The task is to find which of 10 crystals that contain indium comes to an effective hole mass of 0.421 mₑ, allowing 0.020 mₑ. The candidates are calculated with r2SCAN in the unnamed plane-wave code, one at a time. The table below lists the band gap of each candidate, taken from earlier calculations.

| candidate | structure | band gap (eV) |
|---|---|---|
| LiInTe2 | P3m1 | 0.74 |
| Al4InN5 | R-3m | 3.61 |
| InAlN2 | P-6m2 | 1.14 |
| AlInBAs3 | Cm | 0.64 |
| GaInAg2Se4 | P222_1 | 0.61 |
| ScInN2 | Fd-3m | 2.10 |
| Al3GaInP5 | R3m | 1.46 |
| AlGaInSb3 | Cm | 0.68 |
| Y3Sc2InN6 | C2/m | 1.08 |
| AlInP2 | I-42d | 2.00 |

The choice of candidates was guided by a trend seen in earlier results for crystals that contain indium: those with a larger band gap mostly have a larger effective hole mass.

For the first candidate, ScInN2, the calculated effective hole mass is 0.634 mₑ. This is too high, so the next candidate has a smaller band gap: Y3Sc2InN6, with 1.08 eV. It gives 0.483 mₑ. The value is too high. The next choice is therefore LiInTe2, which has a smaller band gap of 0.74 eV, and its result is 0.409 mₑ. This result is close enough to the target of 0.421 mₑ, so the search ends with this crystal after three runs.